This section determines the pressure at which MgGeO3 (C2/c) attains a lattice parameter b of 8.943 Å, with a tolerance of 0.020 Å. All runs use rigid-ion Morse in LAMMPS. Runs are possible at 0, 1.5, 3, 4.5 and 6 GPa and at no other setting.

A first calculation at 3 GPa gives 8.866 Å.

The value so far is too low. It is known that pressure usually shortens the lattice parameters. The next setting is therefore 1.5 GPa, on the side this points to. It gives 8.938 Å. The result falls within the tolerance around the target. The search is complete after two runs.